## Target minimum direct gap in sheets that contain molybdenum: a candidate search

A minimum direct gap of 1.34 eV, with a tolerance of 0.04 eV, is to be found among 8 sheets that contain molybdenum. Each candidate is calculated separately with vdW-DF-cx in SIESTA 5.4.2. For each candidate, mean nearest-neighbour distance is already known from earlier calculations and is listed here:

```
candidate                    form  mean nearest-neighbour distance (Å)
MoO3                 single layer                               1.7785
ZrMo2O8                  2 layers                               1.7976
MoTe2                    3 layers                               2.7440
WMoTe2S2             single layer                               2.5296
MoTeS                single layer                               2.5353
MoTeSe               single layer                               2.6230
WMoS4                single layer                               2.4125
MoS2       turned 180°, S over Mo                               2.4111
```

Among sheets that contain molybdenum, minimum direct gap mostly falls as mean nearest-neighbour distance rises according to earlier results. This trend was used to pick the next candidate.

The search begins with ZrMo2O8. Its minimum direct gap comes out as 3.09 eV.

As the result is above the target, MoTe2 was chosen next for its larger mean nearest-neighbour distance (2.7440 Å). This gives 1.04 eV.

From a straight line through the two most recent results, a mean nearest-neighbour distance of about 2.6055 Å is expected to meet the target. MoTeSe, with 2.6230 Å, is nearest among those left and yields 1.32 eV.

This crystal meets the tolerance and is the one that was looked for.